Which of the 10 crystals that contain gallium has a band gap of 1.17 eV, within 0.07 eV, is found by calculating candidates in turn with r2SCAN in VASP 6.6.1. For each candidate, the mean nearest-neighbour distance is already available from previous calculations:

```
candidate	structure	mean nearest-neighbour distance (Å)
Ga4As3P	Amm2	2.41
GaInAsP3	P3m1	2.41
Sc4GaIn3N8	Pm	2.23
GaAlAs2	R-3m	2.64
GaInS3	Cc	2.29
GaIn2SbAs2	Cm	2.57
ScAl2GaN4	P4/mmm	2.04
Ga4InSb5	Cm	2.67
Nb2GaInO8	P2	1.94
GaB2P3	P3m1	2.05
```

Among crystals that contain gallium, a larger mean nearest-neighbour distance has mostly gone with a smaller band gap in earlier results. The search uses this as a guide. For GaB2P3, the first candidate, the calculated band gap is 0.00 eV. The value is below the target. The next candidate, Nb2GaInO8, has a smaller mean nearest-neighbour distance of 1.94 Å and yields 3.64 eV. From the last two results, a straight line places the target near a mean nearest-neighbour distance of 2.01 Å. Nearest among those left: ScAl2GaN4 (2.04 Å). Result: 1.23 eV. The tolerance is met, and the search ends with this crystal.